**Matching a target maximum atomic spin moment among films with (110) faces**

The target was a maximum atomic spin moment of 2.768 μB, within 0.100 μB, among 11 films with (110) faces. Each candidate was calculated separately with RPBE in SIESTA. Before these calculations, all structures had been relaxed using PBE. Values of the density of states near the Fermi level, taken from earlier calculations, were available for all candidates and are listed below.

| candidate | crystal structure | film | DOS within 0.2 eV of the Fermi level (states/eV per atom) |
|---|---|---|---|
| NiAu2Pd(110) | P4/mmm | 4.1 Å | 1.34 |
| VCo2Si(110) | Heusler | 4.0 Å | 0.82 |
| MnNi2Sn(110) | Heusler | 8.6 Å | 0.64 |
| MnZnPd2(110) | Pmmm | 9.0 Å | 0.37 |
| CrAu4(110) | I4/m | 4.6 Å | 0.43 |
| Cr3Se4(110) | C2/m | 7.0 Å | 0.39 |
| Ti2MnCo(110) | P4/mmm | 8.4 Å | 0.78 |
| ZrCrRu2(110) | P4/mmm | 8.9 Å | 1.26 |
| Fe2CoNi(110) | Pmmm | 8.2 Å | 1.16 |
| FeNi(110) | P4mm | 7.1 Å | 1.07 |
| VPtSi(110) | half-Heusler | 8.2 Å | 0.70 |

Among films with (110) faces, a higher density of states near the Fermi level had mostly gone with a smaller maximum atomic spin moment in earlier results, and the candidates were chosen accordingly.

First, MnNi2Sn(110) was calculated, giving 4.117 μB.

Since the value was above the target, the search moved to a higher density of states near the Fermi level with FeNi(110), at 1.07 states/eV per atom, which gave 3.097 μB.

The value lay above the target. ZrCrRu2(110), with a higher density of states near the Fermi level of 1.26 states/eV per atom, was calculated next and gave 2.872 μB.

The result exceeded the target, and NiAu2Pd(110), whose density of states near the Fermi level was 1.34 states/eV per atom, was chosen for its higher density of states near the Fermi level. It gave 0.797 μB.

The search ended without a match. From the results so far and the rule that guided the search, the wanted crystal was expected to have a density of states near the Fermi level between 1.26 states/eV per atom and 1.34 states/eV per atom, but none of the untried candidates fell in that range. The closest result was that of ZrCrRu2(110), at 2.872 μB.